Goal: an electron affinity of 3.948 eV for CdTe (zinc blende), within 0.010 eV, by choosing the thickness of a film with (110) faces. Method: PBEsol, run in VASP 6.6.1. Only the settings 7, 9.3, 11.6 and 13.9 Å are open to us.

The starting point is 9.3 Å. There the value is 3.858 eV. Too low so far. We cannot yet tell which way to move. The second run, at 7 Å, yields 3.750 eV. The value moved away from the target. We switch to the other side, at 13.9 Å, which gives 4.050 eV. The target is bracketed by 9.3 Å and 13.9 Å. A run at 11.6 Å, inside that range, gives 3.954 eV. The result is close enough to 3.948 eV. The search is complete after four runs.